There are 14 crystals that contain gallium to choose from. We look for one with an effective hole mass of 0.244 mₑ, within 0.030 mₑ. The effective hole mass is calculated with PBEsol in Quantum ESPRESSO, one candidate at a time.

The table below lists the band gap of each candidate from earlier calculations.

| candidate | structure | band gap (eV) |
|---|---|---|
| Al2GaAs3 | P3m1 | 1.05 |
| CaLiGaP2 | I-4m2 | 0.44 |
| Li3AlGaInO6 | Cm | 3.39 |
| Ga3InAs2P2 | Pmm2 | 0.57 |
| Al2Ga2InAs5 | I-4m2 | 0.58 |
| Al2GaIn5P8 | Fmm2 | 1.22 |
| Y2ScGaN4 | R3m | 0.50 |
| AlGa3SbAs3 | Pmm2 | 0.30 |
| Ga4In3P7 | R3m | 0.72 |
| Al3Ga2B3N8 | Pm | 3.52 |
| Al3Ga4As7 | P1 | 0.97 |
| Al2GaIn2As3P2 | Pm | 0.72 |
| Al4GaP5 | I-4 | 1.46 |
| Al5GaN6 | P31m | 3.68 |

Earlier data on crystals that contain gallium help here. In these, the effective hole mass is mostly larger where the band gap is larger. This tells us which candidate to try.

First comes Al2Ga2InAs5. The calculated effective hole mass is 0.113 mₑ.

The last result is too low. We therefore try Al3Ga4As7, whose band gap of 0.97 eV is larger. This gives 0.140 mₑ.

We are below the target. Next is Al4GaP5, with a larger band gap of 1.46 eV. Its result is 0.316 mₑ.

A linear estimate from the last two results points to a band gap near 1.26 eV. The closest remaining candidate is Al2GaIn5P8 (1.22 eV). The result is 0.203 mₑ.

Look at the range of band gap that the search points to. It runs from 1.22 eV to 1.46 eV. This range follows from the results so far and from the rule that guided the search. None of the remaining candidates lies in it. Of all crystals tried in the four runs, Al2GaIn5P8 came nearest, at 0.203 mₑ. So the search ends without finding the wanted crystal.